Using UPET and PET-MAD-S 1.6, the elastic constant C13 of 9 crystals of space group R3m is calculated candidate by candidate until one reaches 46.14 GPa within 2.00 GPa. Before starting, we collect the volume per atom of each candidate from earlier calculations in a table.

| candidate | volume per atom (Å³) |
|---|---|
| Al4AsP2N | 18.36 |
| Si7SnC8 | 11.06 |
| AgBiTe2 | 37.55 |
| NaLaTeSe | 31.24 |
| Al2GaIn2Sb5 | 31.53 |
| Al5In2As5P2 | 23.69 |
| Sc3AlInN5 | 10.93 |
| Sr2HgPt | 36.44 |
| AlB4As2P3 | 14.00 |

For crystals of space group R3m, a larger volume per atom mostly goes with a lower elastic constant C13, as earlier results show. We use this to choose.

For Al2GaIn2Sb5, the first candidate, the result is 25.74 GPa. Too low, then. Next is Al5In2As5P2, whose volume per atom of 23.69 Å³ is smaller, and it yields 34.30 GPa. The last two results, joined by a straight line, point to a volume per atom of about 12.85 Å³. Nearest among those left is AlB4As2P3 (14.00 Å³), which yields 44.53 GPa. This is the crystal we were looking for, so the search ends.